This section looks at the strain normal to the plane of HfMoO5 (Pm). We look for the biaxial strain in the (001) plane where it equals -0.56 %, within 0.20 %. All runs use PBE in the unnamed plane-wave code. Only the following settings are possible for the runs: -3, -1.5, +1.5 and +3 %.

We start at -3 %. The result is 2.10 %. The value so far is too high. We know that a crystal that is stretched in a plane usually gets thinner across it. So the next run used -1.5 %. It gave 0.90 %. From the last two runs, a straight line puts the target near +0.3 %. We use +1.5 %, which is nearest. This gives -0.65 %. This is within the tolerance of the target, so the search ends.